At what biaxial strain in the (001) plane does the mean nearest-neighbour distance of BaPbO3 (Imma) reach 2.306 Å, within 0.001 Å? We answer this with calculations using PBEsol in SIESTA. Only the following settings are available for runs: 0, +0.8, +1.6 and +2.4 %.

A first calculation at 0 % yields 2.290 Å. At this stage the value is too low. Physics helps with the next step: stretching a crystal usually moves its atoms apart. We therefore choose +1.6 %, which gives 2.301 Å. If the value changes linearly, the target lies at about +2.33 %. So we take +2.4 %, the nearest setting, and find 2.306 Å. We have reached the target of 2.306 Å within the tolerance, which ends the search.